Calculations with MACE-MPA-0 in MACE are used to find the pressure at which the lattice parameter a of K2TaNbO6 (P4/mmm) comes to 4.046 Å, within 0.005 Å. The choice of setting is confined to 0, 5, 10 and 15 GPa, as runs cannot be performed anywhere else.

A first run was made at 10 GPa, giving 3.973 Å. Because pressure usually shortens the lattice parameters, a value that is too low indicates on which side the next setting should lie. The run is therefore made with 5 GPa. It gives 4.006 Å. A linear estimate from the last two runs places the target near −1.1 GPa. The closest available setting is 0 GPa, where 4.044 Å was obtained. The result lies within the tolerance of the target, and no further runs are made. In total, three runs were required.